We look for the strain along [001] under uniaxial stress that gives Si3Ge3SnC (Cm) a mean nearest-neighbour distance of 2.176 Å, within 0.001 Å. Each run is a PET-MAD-S 1.6 calculation in UPET 0.3.1. Runs were possible at a fixed set of settings only. These were -1.2, 0, +1.2 and +2.4 %.

The first run is at 0 %. It gives 2.180 Å. The current value is too high. Here the physics helps, since stretching a crystal usually moves its atoms apart. The next setting is therefore −1.2 %. It gives 2.176 Å. The value is within the tolerance. No further runs are needed.